To find which of 10 crystals of space group R3c reaches an electronic permittivity of 4.60 within 0.05, we ran r2SCAN calculations in the unnamed code, one candidate at a time. The band gap of each candidate was already known from earlier calculations and is listed below.

```
candidate  band gap (eV)
MgTiO3             3.892
CaTiO3             3.223
LiNbO3             4.006
ZnSiO3             4.581
ZnGeO3             2.455
LiTaO3             4.361
ScAlO3             5.265
NaTaO3             3.409
ScGaO3             4.667
SrTiO3             2.476
```

The choice followed earlier results for crystals of space group R3c, in which a larger band gap was mostly accompanied by a lower electronic permittivity.

The first candidate was ScAlO3, and its electronic permittivity came out as 3.91.

The result fell short of the target, so we went to MgTiO3, whose band gap of 3.892 eV is smaller. It gave 4.69.

Joining the last two results by a straight line gave a band gap of about 4.050 eV. We took LiNbO3, the nearest remaining candidate at 4.006 eV, and got 4.90.

The result for LiNbO3 moved away from the target, against the rule of thumb, so the band gap was not all that counted. The search went on. Since the result was too high, we chose ZnSiO3, with a larger band gap (4.581 eV). Its result was 3.72.

The last two results, on a straight line, pointed to a band gap of about 4.152 eV. Among those left, LiTaO3 (4.361 eV) was nearest. Its result was 4.63.

That matched the target of 4.60, and no further crystals were checked.